Question: at which pressure does the change in volume per atom of MoN2 (P6_3/mmc) reach -2.781 %, within 0.200 %? We answer this with mBEEF calculations in VASP. The list of possible settings is fixed: 5, 10, 15 and 20 GPa. Runs at other settings are not possible.

The search begins at 15 GPa, with a result of -4.038 %. This is too low. One run does not show which way to go, so we try 5 GPa next. It gives -1.445 %. A linear estimate from the last two points puts the target near 10.2 GPa. We run 10 GPa, the closest setting. It gives -2.800 %. This matches -2.781 % within the tolerance. No further runs are needed.